Among 12 crystals of space group I-42m, we search for one whose elastic constant C33 is 74.04 GPa within 4.00 GPa. The candidates are calculated one by one with GFN1-xTB, using tblite.

The candidates and their volume per atom, as known from earlier calculations, are these:

| candidate | volume per atom (Å³) |
|---|---|
| B4AsP3 | 12.25 |
| Al4As3P | 21.55 |
| Cu2HgI4 | 33.48 |
| In4SbAsP2 | 28.58 |
| In4AsP3 | 26.91 |
| Ge7Pb | 26.08 |
| Ga4SbAsP2 | 24.28 |
| Si7Sn | 22.91 |
| In4SbP3 | 28.13 |
| Ga4SbAs2P | 24.72 |
| Cu2HgBr4 | 28.36 |
| Al4SbAsP2 | 22.16 |

In crystals of space group I-42m, as earlier results show, the elastic constant C33 mostly decreases as the volume per atom becomes larger. This served as our guide in the search. The first candidate is Al4SbAsP2, and its elastic constant C33 comes out as 94.50 GPa. The result is above the target. We therefore pick Ga4SbAsP2, whose volume per atom is larger at 24.28 Å³, and obtain 90.95 GPa. To bring the value down, we take Ga4SbAs2P, which has a larger volume per atom (24.72 Å³). This gives 86.28 GPa. Since the value is too high, the next choice is Ge7Pb, with a larger volume per atom of 26.08 Å³. Its result is 93.65 GPa. With Ge7Pb the value went the wrong way, contrary to the rule of thumb. This shows that the volume per atom alone does not decide the result, and the search goes on. To bring the value down, we take In4SbP3, which has a larger volume per atom (28.13 Å³). This gives 78.53 GPa. The next candidate is chosen with a straight line through the last two results, which meets the target at a volume per atom of about 28.74 Å³. This is closest to In4SbAsP2 (28.58 Å³), which gives 72.70 GPa. Since this crystal meets the target, we stop here.